### Finding the pressure at which Li2S (antifluorite) reaches a target Poisson's ratio

The question is at which pressure the Poisson's ratio of Li2S (antifluorite) reaches 0.2403, within 0.0070. We answer it with PBEsol calculations in VASP. Any run has to use one of 0, 5, 10, 15 and 20 GPa. Settings in between are not available.

We start at 0 GPa and get 0.1866. The first run used a setting at the end of the range. Its result was too low. Only settings on one side remain. The next run uses 5 GPa. It gives 0.2403. This is close enough to 0.2403, within the tolerance. The search ends after two runs.